In this exercise we look among 12 crystals with the rock-salt structure for one with a Debye temperature of 182.6 K, within 30.0 K. The Debye temperature is calculated for one candidate at a time with LDA in SIESTA.

From earlier calculations we know the volume per atom of each candidate, and these values are collected in the table that follows.

\begin{tabular}{lr}
\hline
candidate & volume per atom (Å³) \\
\hline
GeS & 19.03 \\
NbC & 10.89 \\
BaO & 20.17 \\
TaN & 10.28 \\
LiCl & 15.40 \\
SnBi & 30.24 \\
CO & 7.38 \\
SiSn & 21.73 \\
VC & 8.63 \\
HfC & 11.97 \\
AlN & 8.10 \\
NbN & 10.40 \\
\hline
\end{tabular}

Earlier results for crystals with the rock-salt structure show that those with a larger volume per atom mostly have a lower Debye temperature, and we use this to guide the choice of candidates. We start with HfC, whose Debye temperature comes out as 560.0 K. Since we are above the target, the next candidate should have a larger volume per atom. We choose BaO, whose volume per atom is 20.17 Å³, and get 316.9 K. The result lies above the target. Following the rule of thumb, we pick a crystal whose volume per atom is larger, namely SiSn (21.73 Å³), and obtain 258.8 K. Too high. A crystal with a larger volume per atom should bring us closer, so we try SnBi with 30.24 Å³, which gives 174.8 K. The search among the crystals is complete, since this one meets the target of 182.6 K.